We search 9 crystals of space group C222 for a band gap of 3.0 eV, allowing 0.2 eV. One candidate at a time is calculated with HSE06 in VASP 6.6.1. All calculations start from structures that had been relaxed with PBE. For all candidates, the mean atomic mass is known in advance:

| candidate | mean atomic mass (u) |
|---|---|
| Si2CO6 | 18.24 |
| Ge2CO6 | 28.14 |
| Cd2HgTe3 | 134.70 |
| ZrSi3O8 | 25.29 |
| Al6Sb4AsP | 62.90 |
| WMo2Si6 | 60.47 |
| Ti2CO6 | 22.64 |
| Sn2CO6 | 38.38 |
| ZrTi3O8 | 30.23 |

The choice of candidate rests on a trend from earlier results for crystals of space group C222. Those with a higher mean atomic mass mostly show a smaller band gap.

We start with WMo2Si6 and obtain 0.4 eV. The result is too low. With a lower mean atomic mass of 22.64 u, Ti2CO6 is next and gives 4.7 eV. A straight line through the last two results puts the target at a mean atomic mass of about 37.60 u. Of the remaining candidates, Sn2CO6 comes nearest, at 38.38 u, and gives 3.3 eV. The search ends without a match. From the results so far and the rule that guided the search, the wanted crystal should have a mean atomic mass between 38.38 u and 60.47 u. None of the untried candidates falls in that range. The closest result is that of Sn2CO6, with 3.3 eV.